We look for a crystal among 10 crystals that contain zinc whose band gap is 3.195 eV, to within 0.100 eV. Candidates are calculated one by one with HSEsol in VASP 6.6.1. The atomic positions and cell shapes were taken from a prior relaxation with r2SCAN.

Each candidate's mean atomic mass is known in advance and appears in the table below.

| candidate | mean atomic mass (u) |
|---|---|
| Zn3SeS2 (P6_3mc) | 56.5 |
| ZnO (rock salt) | 40.7 |
| LaZnAuAs2 (P3m1) | 110.2 |
| CaZn2Sb2 (P-3m1) | 82.9 |
| Mg2Zn3O5 (Imm2) | 32.5 |
| Zn4SeS3 (Pm) | 54.6 |
| Ca2ZnH6 (I4/mmm) | 16.8 |
| MgZnO2 (I4_1/amd) | 30.4 |
| ZnIn2SnSb4 (I-42m) | 112.6 |
| ZnSe (rock salt) | 72.2 |

The choice is guided by what earlier results show for crystals that contain zinc: where the mean atomic mass is higher, the band gap is mostly smaller. Starting with Zn3SeS2, we obtain 2.652 eV. Since the value falls short of the target, ZnO was taken next because of its lower mean atomic mass of 40.7 u. The result is 2.614 eV. The result for ZnO moved away from the target, against the rule of thumb, so the mean atomic mass is not all that counts. The search continues. Since the value falls short of the target, MgZnO2 was taken next because of its lower mean atomic mass of 30.4 u. The result is 3.626 eV. A straight line through the two latest results meets the target at a mean atomic mass of about 34.8 u, so the next candidate is Mg2Zn3O5, at 32.5 u. It yields 3.218 eV. The search therefore ends with this crystal.